### Which share of Al replaced by Ga brings AlN (wurtzite) to the wanted lattice parameter c?

The task is to find the share of Al replaced by Ga that brings the lattice parameter c of AlN (wurtzite) to 5.19 Å, within 0.01 Å. Calculations with PBEsol in VASP answer it. At present the workflow accepts just the settings 0, 25, 50, 75 and 100 %.

We start at 0 % and get 4.98 Å. At the outermost setting the first run gives a value that is too low. The remaining candidates all lie on one side, and the next run, with 50 %, gives 5.10 Å. The direction is right and the step too small. We go on to 100 % and get 5.18 Å. This is within the tolerance, so the search ends.

All runs so far appear in the following table in the order in which they were made.

\begin{tabular}{lr}
\hline
share replaced (\%) & c (Å) \\
\hline
0 & 4.98 \\
50 & 5.10 \\
100 & 5.18 \\
\hline
\end{tabular}